The lattice parameter a of In3Cu2 (C2/m) is to be brought to 5.450 Å, within 0.010 Å, by adjusting the pressure. Each setting is calculated with r2SCAN using the unnamed plane-wave code. Calculations are available only at the following settings: 0, 2.5, 5 and 7.5 GPa.

The first run, at 0 GPa, gives 5.682 Å.

Because pressure usually shortens the lattice parameters, a value that is too high points the search towards 5 GPa, where the result is 5.505 Å.

The last two runs, joined by a straight line, point to about 6.6 GPa. The nearest setting that can be used is 7.5 GPa, giving 5.443 Å.

The result agrees with the target of 5.450 Å within the tolerance, so the search stops here.